**Search over biaxial strain in the (001) plane for a set maximum zone-centre phonon frequency without LO shift of MgZn2O3 (I-4m2)**

Target: a maximum zone-centre phonon frequency without LO shift of 634.17 cm⁻¹ for MgZn2O3 (I-4m2), within 3.00 cm⁻¹. To get there, the biaxial strain in the (001) plane is changed and each run is calculated in LAMMPS with rigid-ion Morse. We can set up runs at -2.4, -1.2, 0, +1.2 and +2.4 % and at no other setting.

At +1.2 % the result is 644.58 cm⁻¹. The value is above the target. To learn the direction, 0 % is tried next and gives 657.13 cm⁻¹. On a linear estimate the target lies at about +2.2 %. The closest setting that can be run is +2.4 %: 632.25 cm⁻¹. Target reached, and the search ends after three runs.